At which pressure does RuO4 (C2/c) attain a lattice parameter a of 8.861 Å, within a tolerance of 0.020 Å? Calculations with r2SCAN+rVV10 in VASP are used to answer this. Calculations are available only at the following settings: 0, 2, 4 and 6 GPa.

An initial calculation at 0 GPa yields 9.079 Å. At this stage the result is too high. It is known that pressure usually shortens the lattice parameters. The search therefore moves to 4 GPa, where the calculated value is 8.713 Å. The straight line through the two latest results crosses the target at about 2.4 GPa. Accordingly, the next run is made at 2 GPa, the closest available setting. It gives 8.851 Å. The deviation from 8.861 Å is within the tolerance. The search is therefore complete after three runs.

All runs discussed in this section are collected in the following table, ordered as they were made.

| pressure (GPa) | a (Å) |
|---|---|
| 0 | 9.079 |
| 4 | 8.713 |
| 2 | 8.851 |